Here the task is to find, among 9 crystals of space group Amm2 that contain boron, a crystal with a Fermi velocity of 3.50 ×10⁵ m/s, within 0.08 ×10⁵ m/s. The Fermi velocity is calculated in VASP 6.6.1 with PBEsol, candidate by candidate.

The table below lists the volume per atom of each candidate, taken from calculations made earlier.

| candidate | volume per atom (Å³) |
|---|---|
| CoAuB2 | 9.85 |
| VCrB2 | 8.49 |
| CrWB2 | 9.28 |
| HfWB2 | 11.23 |
| FeCuBC | 8.06 |
| CoCuBC | 8.06 |
| VMoB2 | 9.54 |
| VWB2 | 9.58 |
| CoNiB2 | 7.71 |

For crystals of space group Amm2 that contain boron, previous results indicate that the Fermi velocity is mostly higher where the volume per atom is larger. The search uses this to select candidates. The calculation for the first candidate, VWB2, yields 4.73 ×10⁵ m/s. To bring the value down, a crystal with a smaller volume per atom is needed. FeCuBC, with 8.06 Å³, gives 2.52 ×10⁵ m/s. A straight line through the last two results puts the target at a volume per atom of about 8.73 Å³. Among the crystals left, VCrB2 comes nearest, with 8.49 Å³, and it gives 3.48 ×10⁵ m/s. With this result the search is complete after three runs, and this crystal is the one sought.